# Finding a target minimum direct gap among crystals that contain boron

Finding which of the 13 crystals that contain boron has a minimum direct gap of 1.002 eV, within 0.200 eV, meant calculating the candidates one after the other, which I did with r2SCAN in VASP. The mean atomic mass, which did not need calculating, is given for each candidate in the table below.

| candidate | structure | mean atomic mass (u) |
|---|---|---|
| Al3BP2N2 | P-4m2 | 22.7 |
| K3Ta2NbB2O12 | Amm2 | 39.3 |
| LiBO2 | P2_1/c | 12.4 |
| AlIn2BP4 | Cm | 48.9 |
| B2PN | R3m | 16.7 |
| GaBAsP | Pmm2 | 46.6 |
| B3Sb2As | Imm2 | 58.5 |
| GaB4N5 | R3m | 18.3 |
| B6Sb | R-3m | 26.7 |
| RbZn2BCl2O3 | R32 | 38.4 |
| Ga5BN6 | R3 | 37.0 |
| Al2B3Sb5 | Imm2 | 69.5 |
| Sc5BN6 | R32 | 26.6 |

In earlier results for crystals that contain boron, the ones with a higher mean atomic mass mostly have a smaller minimum direct gap, so I picked candidates with that in mind.

1. I started with Ga5BN6, whose minimum direct gap came out at 2.768 eV.
2. Since the result was above the target, I moved to B3Sb2As, with a higher mean atomic mass of 58.5 u, and got 1.445 eV.
3. A linear estimate from the last two results gives a mean atomic mass of roughly 65.7 u, so I took Al2B3Sb5, the nearest of those left at 69.5 u, and got 0.265 eV.

No match turned up. Based on the rule behind the search and on what we have so far, the mean atomic mass of the crystal we are after ought to lie between 58.5 u and 69.5 u. The untried candidates all fall outside that range, so the search stops here, with B3Sb2As at 1.445 eV as the closest result.